This workflow searches for the biaxial strain in the (001) plane that brings the in-plane stress of SiO2 (rutile) to −15.848 GPa (tolerance 1.000 GPa). Each run is a BKS calculation in LAMMPS. The workflow supports runs at the following settings only: -2, -1, +1 and +2 %.

A first calculation at +2 % returns 13.002 GPa. At this point the result is too high. It is known that more stretching needs more tensile stress, so the search moves to −1 %, obtaining −7.806 GPa.

Drawing a straight line through the two most recent points suggests about −2.2 %. The closest setting that can be used is −2 %, yielding −16.351 GPa. With this value inside the tolerance, the workflow finishes.